For 12 crystals of space group Pmm2, the aim was to find one with a mean nearest-neighbour distance of 2.51 Å, within 0.02 Å. The mean nearest-neighbour distance was obtained one candidate at a time, with PBEsol in VASP 6.6.1.

The mean atomic mass is already known for every candidate and is listed below:

| candidate | mean atomic mass (u) |
|---|---|
| Fe3Co4Ni5 | 58 |
| B4BiAsP2 | 49 |
| Nb4Zn3In6Si3 | 84 |
| Ti3V2MoN6 | 35 |
| GaCuTeS | 73 |
| ZrTaV2Si4 | 61 |
| WMoN2 | 77 |
| Al5CoNi2Ru | 46 |
| MnPdS2 | 56 |
| Hf2MoGeO8 | 54 |
| MgGaP2C2 | 30 |
| Be3HgSe2S2 | 56 |

Earlier results for crystals of space group Pmm2 show that those with a higher mean atomic mass mostly have a larger mean nearest-neighbour distance, and this was used to guide the choice of candidates. The search was started with Ti3V2MoN6, which gave 2.06 Å. To bring the result up, Fe3Co4Ni5 was taken next, as its mean atomic mass of 58 u is higher. It gave 2.45 Å. By a linear estimate through the last two results, the target lies at a mean atomic mass of about 62 u. Among the remaining candidates, ZrTaV2Si4 is closest, at 61 u, and gave 2.51 Å. This crystal is therefore the one that was looked for, and the search was ended there.